Search over shear strain between [001] and [110] for a wanted minimum direct gap in BaSnO3 (cubic perovskite)

Which shear strain between [001] and [110] brings the minimum direct gap of BaSnO3 (cubic perovskite) to 1.96 eV within 0.01 eV? r2SCAN runs in the unnamed code decide it. Settings other than 0, +1.2, +2.4 and +3.6 % cannot be run.

Beginning at 0 %: 2.04 eV. Value too high at the extreme setting of the first run. That leaves settings on one side only. Next: +1.2 %, giving 2.00 eV. By a linear estimate the target lies at about +2.4 %. Next run at +2.4 %, the nearest setting: 1.96 eV. This lies within tolerance. No further runs are needed.